# A search over the isotropic strain for a target shortest interatomic distance in GeS2 (2H-MoS2 type)

Here I looked for the isotropic strain that gives GeS2 (2H-MoS2 type) a shortest interatomic distance of 2.522 Å, allowing a deviation of 0.002 Å. All runs used PBE+D3(BJ) in the unnamed plane-wave code. Since the calculations can only be done at -1.15, 0, +0.85, +1.14 and +2.35 %, the question really comes down to which of these settings gets closest.

At 0 %, the starting point, the result is 2.501 Å.

The current result is too low, and stretching the lattice lengthens the bonds. Putting those two together, the next setting to try was +0.85 %. It gave 2.516 Å.

The last two points, joined by a straight line, hit the target at about +1.19 %. The nearest setting to that is +1.14 %, which comes out at 2.521 Å.

That is close enough to 2.522 Å, so no further runs were needed.